The strain along [001] under uniaxial stress at which the density of TiN (rock salt) reaches 5.62 g/cm³, within 0.01 g/cm³, is sought by calculations with GFN1-xTB in tblite 0.8.0. Runs are possible only at the following settings: -3, -1.5, 0, +1.5 and +3 %.

The first run, at +3 %, gives 5.53 g/cm³. The value obtained so far is too low. Since stretching a crystal usually lowers its density, 0 % was run next, and 5.59 g/cm³ was obtained.

The last two runs, joined by a straight line, point to about -1.5 %. The nearest setting that can be used is -1.5 %, where 5.62 g/cm³ is found. This is within the tolerance, and the search ends after three runs.